A series of PBEsol calculations with VASP was used to identify the pressure at which the Poisson's ratio of TiAl3 (I4/mmm) comes to 0.1926, within 0.0008. Calculations are available only at the following settings: 0, 1.5, 3 and 6 GPa.

The first run, at 0 GPa, gives 0.1763. A value below the target at the limiting setting restricted the search to the settings on the opposite side. Accordingly, 3 GPa was chosen for the second run, and it gave 0.1851. A straight line through the last two runs reaches the target at about 5.6 GPa. The nearest available setting, 6 GPa, gives 0.1924. This lies within the tolerance of the target value, and the search therefore stops here.

The table below summarizes all runs described above, in chronological order.

```
pressure (GPa)	Poisson's ratio
0	0.1763
3	0.1851
6	0.1924
```